Target: a maximum zone-centre phonon frequency without LO shift of 332.88 cm⁻¹ ± 0.50 cm⁻¹ for SiSn (zinc blende). The setting varied is biaxial strain in the (111) plane, and each run is a PET-OMat-S calculation in UPET 0.3.1. The available settings are limited to -0.75, 0, +0.75 and +1.5 %.

The first run, at 0 %, gives 336.58 cm⁻¹. As the result exceeds the target and one run cannot indicate the way to go, a further calculation is done at +1.5 %, with a result of 331.41 cm⁻¹. A straight line through the last two runs reaches the target at about +1.07 %. The nearest available setting is +0.75 %, which gives 334.01 cm⁻¹. Between the neighbouring settings +0.75 % and +1.5 % the result passes through 332.88 cm⁻¹, but no available setting lands within the tolerance. The best is +0.75 %, which gave 334.01 cm⁻¹. By linear interpolation the target would be reached at about +1.08 %.